### Finding the strain along [110] under uniaxial stress at which Al7NiPt2Ru4 (P4mm) reaches a target uniaxial stress

To find the strain along [110] under uniaxial stress that gives Al7NiPt2Ru4 (P4mm) a uniaxial stress of 2.736 GPa (within 0.600 GPa), I ran a series of MACE-MPA-0 calculations in MACE. Only the following settings can be run: -2.4, -1.2, +1.2 and +2.4 %.

I started at −1.2 %, which gives −3.107 GPa.

Here it helps to recall that more stretching needs more tensile stress. The value is currently too low, so the next run uses +1.2 % and gives 3.003 GPa. That counts as a match for the target, and the search is finished after two runs.